Tuning the lattice parameter b of Fe3Co5 (Amm2) by share of Co replaced by Ni

We want to find the share of Co replaced by Ni at which Fe3Co5 (Amm2) has a lattice parameter b of 5.017 Å, to within 0.001 Å. The calculations are done with EAM in LAMMPS. No settings other than 0, 20, 60, 80 and 100 % can be used for a run.

We begin with 100 %, which yields 5.006 Å.
The first run used a setting at one end of the available range, and its result came out too low. Only settings on one side are left to try, so the next run uses 80 %. It gives 5.009 Å.
A straight line through the last two runs reaches the target at about 27 %. The nearest available setting is 20 %, which gives 5.023 Å.
From a linear estimate through the two most recent runs, the target should lie at about 46 %. The next run is at 60 %, the nearest available setting, and gives 5.016 Å.
This lies within the tolerance around the target of 5.017 Å, so the search ends after four runs.

Below, the runs described in this section are listed in the order in which they were done.

```
share replaced (%),b (Å)
100,5.006
80,5.009
20,5.023
60,5.016
```